### Identifying a crystal with a chosen ionisation energy among films that contain phosphorus

This search targets an ionisation energy of 3.75 eV, within 0.02 eV, among 12 films that contain phosphorus. Each candidate is calculated separately with PBEsol in GPAW 26.7.0. Before the calculations, each crystal structure was relaxed with r2SCAN. The table lists the band gap for every candidate, taken from previous calculations.

```
candidate        crystal structure    film  band gap (eV)
HgP4(010)                   P2_1/c  10.4 Å          0.462
B4PN3(010)                      Cm   6.8 Å          1.138
Al2SbP(11-20)                  R3m  12.4 Å          0.604
NaSnP(11-20)                P6_3mc   9.8 Å          0.178
Al2GaAsP2(010)                Imm2   7.8 Å          1.190
AlGa3As3P(010)                  Cm   9.9 Å          0.828
B3P2N(100)                    Imm2   6.0 Å          0.886
Al2Ga2AsP3(010)                 Cm   9.8 Å          0.935
AlGaInP3(010)                   Cm   7.9 Å          1.385
GaBP2(11-20)                   R3m   7.1 Å          0.811
AlSiP3(001)                   Pnma  12.1 Å          0.428
Al3Ga2P5(010)                   Cm   5.8 Å          0.418
```

Guided by earlier results for films that contain phosphorus, in which the ionisation energy is mostly higher where the band gap is larger, the search proceeds accordingly.

1. We start with Al2Ga2AsP3(010), which gives 5.36 eV.
2. The result exceeds the target. We turn to NaSnP(11-20), whose band gap is smaller at 0.178 eV, and obtain 3.76 eV.

After two runs, this crystal is identified as the one sought.